This page records a search for the pressure that gives SiGe15 (Pm) a lattice parameter b of 3.94 Å, within 0.01 Å. All runs were made with PET-MAD-S 1.6 in UPET 0.3.1. No settings other than 0, 1, 2 and 3 GPa are accessible for the runs.

The first run is made at 0 GPa, and 4.00 Å is obtained. It is known that pressure usually shortens the lattice parameters. With the current value too high, the search was therefore moved to 2 GPa, which gave 3.96 Å. The linear estimate from the last two runs is about 3.0 GPa. At 3 GPa, the closest setting available, 3.94 Å is obtained. The target of 3.94 Å is reached within the tolerance. No further settings were tried.